# A search over biaxial strain in the (010) plane for a target band gap of WO3 (Cmcm)

The question here is which biaxial strain in the (010) plane gives WO3 (Cmcm) a band gap of 1.18 eV, within 0.01 eV. We calculate the band gap with PBE, using VASP 6.6.1. Only the settings 0, +0.8, +1.6 and +2.4 % are open to us for calculations.

We begin with a run at 0 %, which gives 1.35 eV.

I start at one end of the range, and the result is too high. This leaves settings on one side only. With +1.6 %, the value becomes 1.18 eV. The result falls within the tolerance, so no further run is needed.